I ran PET-OMat-S in UPET to find the biaxial strain in the (11-20) plane at which NbMo2CN2 (P-6m2) reaches a strain normal to the plane of -0.592 %. The tolerance was 0.060 %. I can only run it at -1, -0.5, +0.5 and +1 %.

At -0.5 %, the first result is 0.321 %. The current value is too high. The relevant fact here is that a crystal that is stretched in a plane usually gets thinner across it. Following it, the next setting is +0.5 %. That run gives -0.291 %.

The linear estimate from the last two runs is about +0.99 %. I used +1 %, the closest setting, and got -0.579 %. That is within the tolerance, so the search stops here.